Aim: the biaxial strain in its plane that brings the maximum zone-centre phonon frequency without LO shift of GaSe (single layer) to 299.3 cm⁻¹, within 0.8 cm⁻¹. Method: AM05 in SIESTA. The protocol allows runs at -1.2, 0, +1.2 and +2.4 % and at no other settings.

The first run, at 0 %, gives 305.2 cm⁻¹.

This is too high. With only one run, I cannot tell which way to go, so I try −1.2 % next. It gives 311.3 cm⁻¹.

I estimate the target at about +1.2 % with a straight line through the previous two runs. Running at +1.2 %, the nearest setting, I obtain 298.9 cm⁻¹.

This is close enough to 299.3 cm⁻¹, so no further run is needed.